The search covers 10 crystals of space group P3m1, of which one with a longitudinal speed of sound of 4.530 km/s, to within 0.070 km/s, is required. Each candidate is calculated individually with PET-OMat-S in UPET. The table below lists the mean nearest-neighbour distance of each candidate, taken from earlier calculations.

| candidate | mean nearest-neighbour distance (Å) |
|---|---|
| Ga3BSbP3 | 2.316 |
| Al3BiSbAs | 2.611 |
| Ga2InP3 | 2.409 |
| TiNbN | 2.129 |
| Li18Si3Ge5 | 2.567 |
| ZnCd2CuO4 | 2.065 |
| Mg3TeSeS | 2.569 |
| ZrHf2MoN4 | 2.252 |
| Co2CuAg | 2.502 |
| HfWSi | 2.548 |

Previous results for crystals of space group P3m1 indicate that the longitudinal speed of sound is mostly lower where the mean nearest-neighbour distance is larger. This relation informs the selection.

The first calculation, for Li18Si3Ge5, gives a longitudinal speed of sound of 5.524 km/s. This result is too high, so a crystal with a larger mean nearest-neighbour distance is taken next: Al3BiSbAs, with a mean nearest-neighbour distance of 2.611 Å. It gives 4.306 km/s. Drawing a straight line through the two most recent results, the target corresponds to a mean nearest-neighbour distance of approximately 2.603 Å. The closest remaining candidate is Mg3TeSeS, at 2.569 Å, which gives 4.481 km/s. This identifies the crystal sought, and the search concludes after three runs.